The volume per atom of Tl (bcc) depends on the share of Tl replaced by Ag, and the task is to find the setting at which it equals 22.269 Å³ within 0.600 Å³. All calculations use PBE+D3(BJ) in CP2K 2026.2. The calculations are possible at the settings 0, 25, 50, 75 and 100 % and at no others.

The first calculation, at 100 %, gives 16.985 Å³. With the first run at an extreme setting and its value too low, all remaining choices lay on one side. Of these, 75 % was taken next. Its result was 18.919 Å³.

The last two runs define a straight line that crosses the target at about 32 %. Of the available settings, 25 % is closest, and it yields 26.327 Å³. A straight line through the last two results reaches the target at about 52 %. The nearest available setting is 50 %, which gives 22.347 Å³. This result lies close enough to the target, so no further runs are needed.